Tuning the in-plane stress of LaP (rock salt) by biaxial strain in the (001) plane

This section determines the biaxial strain in the (001) plane at which the in-plane stress of LaP (rock salt) reaches −6.99 GPa, within 0.60 GPa, using PBEsol calculations in VASP 6.6.1. Runs can be carried out at -3, -1.5, +1.5 and +3 %, and at no other setting.

A first calculation at −1.5 % yields −3.26 GPa. Physical reasoning fixes the next step. The present value is too high, and more stretching needs more tensile stress, so the search continues with −3 %, giving −7.17 GPa.

The result therefore matches the target of −6.99 GPa within the tolerance, and no further runs are needed. Between the calculated points, the exact target of −6.99 GPa corresponds to roughly −2.93 %.